GaAlSb2 (Cm): strain along [010] under uniaxial stress for a specified volume per atom

Goal: a volume per atom of 29.108 Å³ for GaAlSb2 (Cm), within 0.040 Å³, set by strain along [010] under uniaxial stress. All runs are PET-OMat-S+D3(BJ) calculations in UPET. Permitted settings for the runs are -1.5, 0, +1.5 and +3 %. Intermediate values are not available.

The first run, at 0 %, gives 28.991 Å³. Stretching a crystal usually gives it more volume. As the value is too low, +1.5 % is the next setting to try. It gives 29.199 Å³. Look at 0 % and +1.5 %. No other setting lies between them. The target of 29.108 Å³ falls between their results. But both results miss the tolerance. So the search ends with +1.5 % as the closest, at 29.199 Å³. Drawing a straight line between the two results gives about +0.8 %.